The aim is to find, among 11 crystals of three elements, one whose volume per atom equals 29.331 Å³ within 0.500 Å³. Candidates are calculated one at a time with PET-OMAD-S+D3(BJ), using UPET 0.3.1.

For each candidate, the mean atomic mass is available in advance, as listed below.

```
candidate	structure	mean atomic mass (u)
YIn2N3	Immm	60
AlIn3P4	R3m	62
Ga6As5P	P3m1	69
HfSiC2	P6_3mc	58
MgZnTe2	P6_3mc	86
TiSiO4	Imm2	23
Ge3SnO8	C2/m	39
YHO2	Pnma	30
YInN2	R-3m	58
Mo2SeS3	C2/m	61
Ta2ZnO6	C2	58
```

Earlier results for crystals of three elements show that those with a higher mean atomic mass mostly have a larger volume per atom. This guides the choice of candidates.

TiSiO4 is calculated first and gives a volume per atom of 20.575 Å³.

To raise the result, we select Ge3SnO8, with a higher mean atomic mass of 39 u. Its value is 9.939 Å³.

With Ge3SnO8, the result departs further from the target, contrary to expectation. Factors other than the mean atomic mass therefore matter, and we continue. To raise the result, we select MgZnTe2, with a higher mean atomic mass of 86 u. Its value is 29.422 Å³.

With a result matching 29.331 Å³, this crystal is the one sought, identified after three runs.